## Matching a wanted maximum zone-centre phonon frequency without LO shift within a set of crystals with the cubic perovskite structure that contain oxygen

The task is to find a crystal with a maximum zone-centre phonon frequency without LO shift of 468.3 cm⁻¹, within 8.0 cm⁻¹. There are 11 crystals with the cubic perovskite structure that contain oxygen to choose from. We calculate them one by one with SevenNet-l3i5 in SevenNet.

The table shows the bulk modulus for each candidate. These values come from earlier calculations.

\begin{tabular}{lr}
\hline
candidate & bulk modulus (GPa) \\
\hline
BaSnO3 & 139.28 \\
GaCoO3 & 198.50 \\
ScInO3 & 120.56 \\
MgTiO3 & 184.53 \\
BaTiO3 & 161.91 \\
AlCoO3 & 213.82 \\
LaAlO3 & 196.40 \\
TiGeO3 & 200.18 \\
SrTiO3 & 165.46 \\
InCoO3 & 259.05 \\
YAlO3 & 199.33 \\
\hline
\end{tabular}

Among crystals with the cubic perovskite structure that contain oxygen, a higher bulk modulus mostly goes with a higher maximum zone-centre phonon frequency without LO shift. Earlier results show this. It guides our choice.

1. Our first choice is TiGeO3. The calculated maximum zone-centre phonon frequency without LO shift is 556.0 cm⁻¹.
2. This lies above the target. So we move to a lower bulk modulus. BaTiO3 has 161.91 GPa and gives 454.9 cm⁻¹.
3. A linear estimate through the two most recent results gives a bulk modulus of about 166.98 GPa. Of the candidates still available, SrTiO3 lies nearest at 165.46 GPa, and its result is 504.6 cm⁻¹.

No crystal was found. The wanted bulk modulus lies between 161.91 GPa and 165.46 GPa, judging by the results and the rule that guided the search. The untried candidates all fall outside this range. The closest was BaTiO3, with 454.9 cm⁻¹.